# Selection from crystals of space group Cm for a given transverse speed of sound

Looking among 11 crystals of space group Cm for a transverse speed of sound of 1.06 km/s within 0.06 km/s. Transverse speed of sound is calculated for one candidate at a time, with MACE-MPA-0 in MACE.

The volume per atom of each candidate is known from earlier calculations.

```
candidate      volume per atom (Å³)
FePd3B4                        10.2
Pt4Se3S5                       22.0
GaCd2CuSe4                     26.4
AlGa5In2As8                    25.1
Zr3GeSn2                       21.9
Si3Sn2C                        19.4
Ta3Si4Ge2C5                    12.6
ScAlGa6In4N12                  13.2
Na4Mg4Sb3P                     31.0
GeSn2Pb3                       36.7
MgBe3O4                         8.4
```

The choice is guided by earlier results for crystals of space group Cm: where the volume per atom is larger, the transverse speed of sound is mostly lower. The first candidate, FePd3B4, gives 2.40 km/s. To bring the result down, Zr3GeSn2 was tried, having a larger volume per atom of 21.9 Å³. It gives 2.14 km/s. The result is too high, so Na4Mg4Sb3P follows, its volume per atom larger at 31.0 Å³. Result 2.12 km/s. This is too high, so a crystal with a larger volume per atom is taken next: GeSn2Pb3, whose volume per atom is 36.7 Å³. It gives 1.09 km/s. That meets the target. The search ends with this crystal after four runs.